Which of these 9 crystals of three elements has a minimum direct gap of 3.84 eV, within 0.10 eV? To find out, we calculate the minimum direct gap candidate by candidate, with mBJ in VASP. All structures had first been relaxed with PBE, and the calculations were then done on those structures. We already know the mean atomic mass of each crystal, and the table gives these values.

```
candidate  structure  mean atomic mass (u)
Ag3AsSe3         R3c                 90.78
ZnCd2Te3       I-4m2                112.17
GaIn5P6           Pm                 69.14
ZrSi2N4        I-42d                 29.06
LuNbO4         P-4m2                 55.31
PbZrO3          Amm2                 69.28
HgPbSe2         P3m1                141.43
ScGaN2          P3m1                 35.67
Sr3Hf2O7      I4/mmm                 60.99
```

In earlier results for crystals of three elements, crystals whose mean atomic mass is higher mostly have a minimum direct gap that is smaller. This gives us a reasonable order in which to try the candidates.

We start the search with GaIn5P6 and obtain 1.45 eV.

Since the value is too low, the next candidate should have a lower mean atomic mass. We take ZrSi2N4, with 29.06 u, which gives 3.78 eV.

Since this falls within the tolerance, this crystal is the answer, found after two runs.